At which thickness of a film with (11-20) faces does Zn2SeS (P3m1) reach a band gap of 2.230 eV, within 0.030 eV? We answer this with PBE calculations in the unnamed plane-wave code. We can run at 4, 5.9, 7.9 and 9.9 Å only.

A first run at 4 Å returns 2.765 eV.

Since the opening run used a limiting setting and its value was too high, only one side is left to try. Running 7.9 Å next gives 2.245 eV. Since this falls within the tolerance, no further run is needed.